The question addressed here is what biaxial strain in the (001) plane gives K3AuO (Pm-3m) a volume per atom of 26.393 Å³, within 0.030 Å³. It is answered by a sequence of PBEsol+D3 calculations in SIESTA. Calculations are available only at the following settings: -1.5, -1, -0.5 and 0 %.

At 0 %, the initial calculation yields 27.078 Å³. So far the result is too high. It is known that stretching a crystal usually gives it more volume. The search therefore moves to -1 %, which yields 26.633 Å³.

The straight line defined by the last two runs meets the target at approximately -1.54 %. The next run is therefore made at -1.5 %, the nearest available setting, giving 26.413 Å³. This value meets the target of 26.393 Å³ within the tolerance, which concludes the search.

A complete list of the runs, arranged in the order in which they were made, is given in the table below.

| strain (%) | volume per atom (Å³) |
|---|---|
| 0 | 27.078 |
| -1 | 26.633 |
| -1.5 | 26.413 |